The aim is to find, among 11 crystals that contain tantalum, one with a volume per atom of 15.4 Å³ to within 0.2 Å³. Each candidate is calculated in turn with PBEsol in Quantum ESPRESSO. For every candidate, the mean atomic mass is known beforehand and given below.

```
candidate  structure  mean atomic mass (u)
TaNb2P3         Immm                 76.61
TiTaMo2         Cmm2                105.18
Ta2MoN3           P3                 83.31
Zr2TiTaO8       C2/m                 44.94
TiTaPb2O6       I4/m                 73.92
Y2TaNbO8       P-4m2                 48.30
TaCo2Mo         Cmmm                 98.69
TaNbV2O8        C222                 41.98
HfTaC2         P-3m1                 95.87
TaW7           P-4m2                183.48
TaNbSe5         P2/m                 95.53
```

Among crystals that contain tantalum, a higher mean atomic mass has mostly gone with a larger volume per atom in earlier results, and the search uses this as a guide.

The first result, for Ta2MoN3, is 11.0 Å³.

The result falls short of the target. We move to a higher mean atomic mass and take TiTaMo2 (105.18 u), which yields 16.0 Å³.

Linear estimate from the last two results: a mean atomic mass of about 102.56 u. The nearest remaining candidate, TaCo2Mo at 98.69 u, gives 13.0 Å³.

Status: no match found. The rule guiding the search, together with the results so far, puts the required mean atomic mass between 98.69 u and 105.18 u. None of the candidates not yet computed lies there. Closest result: TiTaMo2, with 16.0 Å³.